Which of 8 crystals that contain gallium has a minimum direct gap of 1.0 eV, within 0.1 eV? We calculated the minimum direct gap with HSE06 in VASP, one candidate at a time. Prior to these calculations, the geometries were relaxed with PBEsol.

The following table gives the known mean atomic mass of each candidate.

| candidate | mean atomic mass (u) |
|---|---|
| Cs2GaAgCl6 (Fm-3m) | 65.61 |
| ScAl2GaO6 (P-3m1) | 26.46 |
| NaGaTe2 (I4/mcm) | 86.98 |
| Al4Ga2As5P (P3m1) | 54.41 |
| AlGa3Sb4 (R3m) | 90.40 |
| LiGaSi (half-Heusler) | 34.92 |
| Sc2GaInS6 (P-6m2) | 46.68 |
| AlGa5N6 (P3m1) | 38.30 |

Earlier results establish a tendency within crystals that contain gallium: those with a higher mean atomic mass mostly have a smaller minimum direct gap. The candidates were chosen with this in mind.

We began with Sc2GaInS6, for which the minimum direct gap is 1.2 eV. The value lies above the target. The next candidate, Al4Ga2As5P, has a higher mean atomic mass of 54.41 u and gives 1.9 eV. Contrary to the rule of thumb, the result for Al4Ga2As5P moved away from the target, indicating that the mean atomic mass is not the only factor. To lower the result, we selected a crystal with a higher mean atomic mass: Cs2GaAgCl6, at 65.61 u. Its calculation yields 2.1 eV. The outcome for Cs2GaAgCl6 does not follow the rule of thumb, suggesting that the mean atomic mass accounts for only part of the variation. Since the result is too high, NaGaTe2, whose mean atomic mass is higher at 86.98 u, was calculated next, giving 1.0 eV. With the tolerance met, this crystal is identified as the one sought.